## Tuning the lattice parameter b of Fe2PdPt (Cmmm) by pressure

Goal: find the pressure that brings the lattice parameter b of Fe2PdPt (Cmmm) to 7.16 Å within 0.01 Å, using EAM calculations in LAMMPS 22 Jul 2025. My runs are limited to 0, 2, 4, 6 and 8 GPa.

My first setting was 4 GPa, which gives 7.21 Å. It is known that pressure usually shortens the lattice parameters. The value I have is too high, so I stepped to 8 GPa on the appropriate side and obtained 7.11 Å. From the last two runs, a linear estimate points to about 6.0 GPa, so I chose 6 GPa as the nearest available setting. It gives 7.17 Å. The result is within tolerance of the target, so no further runs are needed. Total: three runs.

For reference, I have collected all runs in the table that follows, in the order in which they were made.

```
pressure (GPa)  b (Å)
4                7.21
8                7.11
6                7.17
```